Goal: a mean nearest-neighbour distance of 2.5522 Å for Ga2SbAs (Pmc2_1), within 0.0009 Å, by adjusting the strain along [100] under uniaxial stress. All runs use PBE in VASP. The workflow only runs at a fixed set of settings, so I can choose among -2, -1, 0, +1 and +2 % and no other values.

Starting at 0 %, I get 2.5433 Å. At this point the result was too low. It is known that stretching a crystal usually moves its atoms apart, so the next run used +2 % and gave 2.5528 Å. With that, the target is met and no further runs are needed.